Which of 9 crystals that contain boron has an effective electron mass of 0.354 mₑ, within 0.008 mₑ? To find out, we calculate the effective electron mass with TASK in GPAW 26.7.0, one candidate at a time. Before these calculations, the structures had been relaxed with r2SCAN. From previous calculations, the candidates have these values of band gap:

| candidate | structure | band gap (eV) |
|---|---|---|
| GaBAs2 | P-4m2 | 1.15 |
| GaBN2 | P-4m2 | 4.19 |
| In2BN3 | P6_3mc | 1.07 |
| Sc2BN3 | P6_3mc | 2.83 |
| Al2BN3 | P6_3mc | 5.70 |
| BN | zinc blende | 5.42 |
| BAs | zinc blende | 1.59 |
| AgBSe2 | I-42d | 2.77 |
| B3AsP2 | P3m1 | 1.37 |

Among crystals that contain boron, a larger band gap has mostly gone together with a larger effective electron mass in earlier results. That helps decide which candidate to try.

We start with GaBAs2, which comes out at 0.244 mₑ.

That falls short of the target, which points to a larger band gap. The choice is Sc2BN3, with a band gap of 2.83 eV, and it comes out at 0.349 mₑ.

With this result, the search is over: this is the crystal we wanted, found after two runs.